# Finding the biaxial strain in the (001) plane at which La2GaNi2As (Imm2) reaches a target density

To find the biaxial strain in the (001) plane that brings the density of La2GaNi2As (Imm2) to 7.25 g/cm³ (tolerance 0.01 g/cm³), we ran a series of PBEsol calculations in VASP 6.6.1. Only the settings 0, +0.5, +1 and +1.5 % are accessible in the present set of runs.

At 0 %, the initial calculation yields 7.34 g/cm³. At this stage the result was too high. It is known that stretching a crystal usually lowers its density, so +0.5 % was chosen next, giving 7.31 g/cm³.

At +1.5 %, the setting closest to the linear estimate of +1.50 %, the result is 7.25 g/cm³. This lies within the tolerance, and the search for 7.25 g/cm³ ended after three runs.

A full record of the runs, kept in the order of execution, is given in the table below.

| strain (%) | density (g/cm³) |
|---|---|
| 0 | 7.34 |
| 0.5 | 7.31 |
| 1.5 | 7.25 |